We look among 10 crystals of space group P-31m for one with a band gap of 0.625 eV, to within 0.090 eV. Each candidate is calculated separately with PBEsol in CP2K 2026.2. For each candidate the mean atomic mass is known in advance. The values are as follows.

| candidate | mean atomic mass (u) |
|---|---|
| SrSb2O6 | 47 |
| CdSb2O6 | 50 |
| ScInCu2O4 | 44 |
| CdAs2O6 | 40 |
| SrTa2O6 | 61 |
| Hg2SnF6 | 70 |
| Pd2Ir7 | 173 |
| Zr10Pb7 | 139 |
| W2C | 127 |
| Ag2SnF6 | 50 |

Among crystals of space group P-31m, a higher mean atomic mass has mostly gone with a smaller band gap in earlier results, and this guides which candidate to try next.

The first candidate is CdAs2O6, and its band gap comes out at 1.917 eV.

Since the value is too high, the next choice is Hg2SnF6, whose mean atomic mass of 70 u is higher. It yields 0.671 eV.

This is close enough to the target, and the search among the candidates ends here after two runs.